Which of these 14 crystals of three elements has a mean nearest-neighbour distance of 1.939 Å, to within 0.040 Å? We find out by calculating candidates one after another with AM05 in ABINIT 10.8.3.

Each candidate's mean atomic mass is known beforehand and is listed here.

\begin{tabular}{lrr}
\hline
candidate & structure & mean atomic mass (u) \\
\hline
BaTiO3 & Amm2 & 46.6 \\
Li2As2C & I4/mmm & 35.1 \\
Ca2TeSe & R3m & 71.7 \\
K3ScCl6 & Fm-3m & 37.5 \\
Al2GaF9 & P-3m1 & 24.6 \\
Ca3SnO & Pm-3m & 51.0 \\
GaAlN2 & P3m1 & 31.2 \\
HfSiC2 & R3m & 57.6 \\
TaIrSi & half-Heusler & 133.8 \\
Li2P2C & I4/mmm & 17.6 \\
SrCaO2 & R-3m & 39.9 \\
Zn2TeSe & R3m & 84.3 \\
BaNaF3 & cubic perovskite & 43.5 \\
Al5GaN6 & R3 & 24.1 \\
\hline
\end{tabular}

Earlier work on crystals of three elements gives a useful rule of thumb: higher mean atomic mass, mostly larger mean nearest-neighbour distance. That is what steers the next pick.

Starting with Al2GaF9, we get a mean nearest-neighbour distance of 1.814 Å. That is too low, so we move to a crystal with a higher mean atomic mass: Li2As2C, at 35.1 u. It gives 2.130 Å. The straight line through the two most recent results hits the target at about 28.8 u in mean atomic mass. Nearest remaining is GaAlN2, at 31.2 u, giving 1.913 Å. This crystal fits the requirement, which wraps up the search after three runs.